This section records a search among 11 crystals of three elements for one with a mean nearest-neighbour distance of 2.51 Å, within 0.03 Å. Each candidate was calculated in turn with LDA in SIESTA. I already had the mean atomic mass for each candidate, as given below.

```
candidate          mean atomic mass (u)
HfPtS4 (C2/m)                      83.6
ScGaAg2 (Heusler)                  82.6
IrRuO4 (I4_1md)                    59.5
MgZn3O4 (Cm)                       35.6
Nb6AlSn (Pm-3)                     87.9
Al2CoCu (Cmme)                     44.1
CsBrF (I4/mmm)                     77.3
In4As3P (P-4m2)                    89.4
Sc2Sb2Te3 (R-3m)                  102.3
NiRh2S4 (spinel)                   56.1
MgTiO3 (I4/mcm)                    24.0
```

Among crystals of three elements, earlier results show that those with a higher mean atomic mass mostly have a larger mean nearest-neighbour distance. I used this to guide the choice.

My first calculation was for MgZn3O4. The result is 1.95 Å. Too low, so I looked for a higher mean atomic mass and took CsBrF (77.3 u). The result is 2.53 Å. I therefore take this crystal as the answer to the search, after two runs in total.